## A target band gap among crystals that contain sodium

PBEsol calculations in VASP are run on 14 crystals that contain sodium, one at a time, until one shows a band gap of 0.5 eV within 0.1 eV.

The table lists the formation energy of each candidate, taken from earlier calculations.

```
candidate	structure	formation energy (eV/atom)
Cs2NaI3	P-3m1	-1.5764
Na4Au3	Cmmm	-0.1827
NaClF2	R-3m	-1.5373
Na4Mg2SeS3	P1	-1.0953
NaNO3	R3m	-1.0298
Na2Se3	Cmc2_1	-0.6499
KNaNb2Se6	Pmm2	-0.7152
Na3AlSeC	Ima2	-0.1510
NaBiSe2	R-3m	-0.7260
Na6ZnSb2	C2/m	-0.2449
NaLaZr2O6	Imm2	-3.2803
NaScCdHg	P4mm	-0.2442
K3Na3Sb2O8	P2	-1.6440
Na4Mg2SeS3	Fmm2	-1.0954
```

Earlier results for crystals that contain sodium show that those with a higher formation energy mostly have a smaller band gap. This guides the choice. For NaBiSe2, the first candidate, the calculated band gap is 1.0 eV. This is too high, so the next candidate has a higher formation energy: Na6ZnSb2, at -0.2449 eV/atom. It gives 0.0 eV. A linear estimate from the last two results places the target near a formation energy of -0.4854 eV/atom. The closest candidate left is Na2Se3, at -0.6499 eV/atom, which yields 0.5 eV. This crystal is the match, and the search concludes.